Problem: at which biaxial strain in the (0001) plane does the in-plane stress of MgZnO2 (P3m1) reach 1.55 GPa, within 0.30 GPa? We answer this with LDA calculations in CP2K. Calculations are available only at the following settings: -1.5, -0.75, +0.75 and +1.5 %.

At -0.75 %, the first result is -1.73 GPa. Recall that more stretching needs more tensile stress. The value so far being too low, the next run takes +0.75 %, and the result is 1.58 GPa. With this result inside the tolerance, the search ends after two runs. For exactly 1.55 GPa, interpolation between the runs gives about +0.736 %.